Finding the biaxial strain in the (001) plane that gives LuTaSi2O8 (I-4) a chosen band gap

What biaxial strain in the (001) plane gives LuTaSi2O8 (I-4) a band gap of 3.11 eV, within 0.02 eV? PBEsol calculations in CP2K 2026.2 provide the answer. Before these calculations, all structures had been relaxed with PBE. The choice is limited to -1.2, 0, +1.2 and +2.4 %, since runs are possible only there.

The first run, at 0 %, gives 3.32 eV. Too high, but a single run gives no direction. A second run at −1.2 % gives 3.41 eV. A straight line through the last two runs reaches the target at about +2.8 %. The nearest available setting, +2.4 %, gives 3.11 eV. The result is within the tolerance, and no further run is needed.